Which of these 11 crystals that contain arsenic has a band gap of 1.1 eV, within 0.1 eV? We calculate the band gap one candidate at a time, using PBEsol in Elk. Geometry relaxation was done with a different method, r2SCAN, before these calculations. The table lists the known mean atomic mass of each candidate.

| candidate | mean atomic mass (u) |
|---|---|
| GaAs (zinc blende) | 72 |
| GeAs (rock salt) | 74 |
| BAs (zinc blende) | 43 |
| InAs (zinc blende) | 95 |
| AlAs (zinc blende) | 51 |
| InBAsP (Pmn2_1) | 58 |
| GaInAs2 (P3m1) | 84 |
| GaAs (wurtzite) | 72 |
| In4AsP3 (Pm) | 78 |
| In2SbAs (P3m1) | 107 |
| B2SbAs (R3m) | 55 |

Earlier results on crystals that contain arsenic are used here. In that group, the band gap is mostly smaller where the mean atomic mass is higher. GaAs (zinc blende) is calculated first and gives 0.4 eV. Too low. Next is a crystal with a lower mean atomic mass: BAs, at 43 u. It gives 1.1 eV. This crystal fits the target 1.1 eV. The search ends here, after two runs.